## Finding the share of S replaced by Se that gives LiGaS2 (I-42d) the wanted band gap

For LiGaS2 (I-42d), we search for the share of S replaced by Se that gives a band gap of 3.77 eV, within 0.04 eV. Each run uses TASK in GPAW 26.7.0. We relax the crystal structures with r2SCAN before these calculations. We pick the answer from 0, 25, 50, 75 and 100 %, because those are the only settings we can run.

The first run, at 75 %, gives 3.85 eV. This is too high, and one run does not show which way to go, so we try 100 % next. It gives 3.64 eV. Our runs at 75 % and 100 % enclose 3.77 eV, but both miss it by more than the tolerance, and no setting lies between them. We therefore report 75 % as the closest, with 3.85 eV. A linear estimate places 3.77 eV at about 85 %.